Using GPAW 26.7.0 and PBEsol, a series of runs was performed on MgSiN2 (P3m1) to locate the thickness of a film with (11-20) faces at which its ionisation energy equals 4.808 eV within 0.020 eV. The setting may take the values 4.6, 6.2, 7.7 and 9.3 Å and no others.

A first calculation at 9.3 Å gives a value of 4.726 eV. With the first run at the outermost setting and its value too low, only settings on the opposite side are left to consider. The next run, at 7.7 Å, gives 4.819 eV. The tolerance is satisfied with this run, which concludes the search after two runs.